This search covers 9 crystals of three elements. We seek a volume per atom of 23.9 Å³ within 0.5 Å³. Each candidate is calculated in turn with PET-OMat-S in UPET. For each candidate, the known mean atomic mass is given below.

```
candidate          mean atomic mass (u)
BaTiO3 (Amm2)                      46.6
CdZnS2 (P-6m2)                     60.5
Cr2AlN (P6_3/mmc)                  36.2
ZnCO3 (R-3c)                       25.1
Ti4ZnAu (C2/m)                     75.6
Ti3NiRh2 (P-3m1)                   68.0
AlGa5P6 (P3m1)                     46.8
KNaBr3 (R-3c)                      60.4
ZrSO (P4/nmm)                      46.4
```

The choice follows a trend from earlier results for crystals of three elements: where the mean atomic mass is higher, the volume per atom is mostly larger. First, KNaBr3: the volume per atom is 33.5 Å³. Too high, so a crystal with a lower mean atomic mass is tried: Cr2AlN, at 36.2 u, which gives 11.0 Å³. A straight line gives about 50.1 u for the mean atomic mass. Among the remaining crystals, AlGa5P6 (46.8 u) is nearest. The result is 20.9 Å³. The search found no matching crystal. Judging by the results and the guiding rule, the wanted mean atomic mass lies between 46.8 u and 60.4 u. The untried candidates all fall outside these limits. Of the computed crystals, AlGa5P6 came nearest, at 20.9 Å³.